**A target work function among films with (100) faces that contain ruthenium**

A work function of 4.65 eV, within 0.03 eV, is the target for a search among 11 films with (100) faces that contain ruthenium. Each candidate is calculated in turn with r2SCAN in the unnamed plane-wave code. Values of mean nearest-neighbour distance from earlier calculations are available for all candidates. They are given below.

```
candidate       crystal structure                     film  mean nearest-neighbour distance (Å)
NiRuSiSn(100)              Pmn2_1                    3.7 Å                               2.3509
Ga2In7Ru3(100)                  –  10 Å, Ga at the surface                               2.6058
Al2In7Ru3(100)                  –  10 Å, Al at the surface                               2.5924
NiRu2Si6(100)                Immm                    7.7 Å                               2.3200
Al3CoRu2(100)                Cmmm                    8.3 Å                               2.5164
RuWN(100)                  P4/nmm                    7.0 Å                               2.1788
CaRuO3(100)                  Pnma                   11.1 Å                               2.0160
SrRu2As2(100)              I4/mmm                    8.3 Å                               2.5730
RuSn2(100)                 I4/mcm                    6.4 Å                               2.6463
Al4CuRu(100)                 I422                   11.9 Å                               2.4792
Nb7Ru(100)                 I4/mmm                   11.4 Å                               2.7435
```

Among films with (100) faces that contain ruthenium, a larger mean nearest-neighbour distance has mostly gone with a smaller work function in earlier results. The choice of candidate is guided by this. Calculation of the first candidate, NiRu2Si6(100), yields 4.95 eV. As the last value lies above the target, SrRu2As2(100), with a larger mean nearest-neighbour distance of 2.5730 Å, follows. It yields 4.07 eV. From a straight line through the two most recent points, a mean nearest-neighbour distance of about 2.4062 Å is expected to meet the target. Among those left, NiRuSiSn(100) (2.3509 Å) is nearest, and its result is 4.73 eV. A larger mean nearest-neighbour distance is sought because the last value is too high. The candidate Al4CuRu(100) (2.4792 Å) is taken and gives 4.26 eV. No crystal was found. The mean nearest-neighbour distance sought was narrowed to the range from 2.3509 Å to 2.4792 Å by the results and the guiding rule, and no untried candidate falls within it. The closest value, 4.73 eV, was recorded for NiRuSiSn(100).